This section shows how to search a set of 13 crystals that contain silicon for a formation energy of -2.41 eV/atom, within 0.10 eV/atom. The formation energy of each candidate is calculated in turn with MACE-MPA-0 in MACE 0.3.16.

The following table gives the mean nearest-neighbour distance for every candidate. These values were obtained in earlier calculations.

```json
[
  {"candidate": "Si2GeSnSe8 (Pmmm)", "mean nearest-neighbour distance (Å)": 2.525},
  {"candidate": "Si3As4 (Fd-3m)", "mean nearest-neighbour distance (Å)": 2.462},
  {"candidate": "Si7Ge (R3)", "mean nearest-neighbour distance (Å)": 2.354},
  {"candidate": "Rh3Si2 (P-3m1)", "mean nearest-neighbour distance (Å)": 2.423},
  {"candidate": "VSi2B (R3m)", "mean nearest-neighbour distance (Å)": 2.193},
  {"candidate": "NiPd3Si4 (R3)", "mean nearest-neighbour distance (Å)": 2.427},
  {"candidate": "Pd3RuSi3Ge (R3)", "mean nearest-neighbour distance (Å)": 2.507},
  {"candidate": "Hf2Si6GeC7 (P3m1)", "mean nearest-neighbour distance (Å)": 1.957},
  {"candidate": "Si3Ge3Sn4 (Imm2)", "mean nearest-neighbour distance (Å)": 2.539},
  {"candidate": "SiGeO4 (P2_1)", "mean nearest-neighbour distance (Å)": 1.647},
  {"candidate": "HfTa3Si4 (Pm)", "mean nearest-neighbour distance (Å)": 2.509},
  {"candidate": "Si3SnO8 (C2/m)", "mean nearest-neighbour distance (Å)": 1.816},
  {"candidate": "Hf3Si3N8 (P-6)", "mean nearest-neighbour distance (Å)": 1.831}
]
```

Among crystals that contain silicon, a larger mean nearest-neighbour distance has mostly gone together with a higher formation energy in earlier results. This helps us decide which candidate to try next.

A first calculation is made for VSi2B. The result is 0.02 eV/atom. The result lies above the target. We therefore turn to SiGeO4, which has a smaller mean nearest-neighbour distance of 1.647 Å, and obtain -2.37 eV/atom. Since the value lies within the tolerance, this is the crystal we set out to find. In total the search required two runs.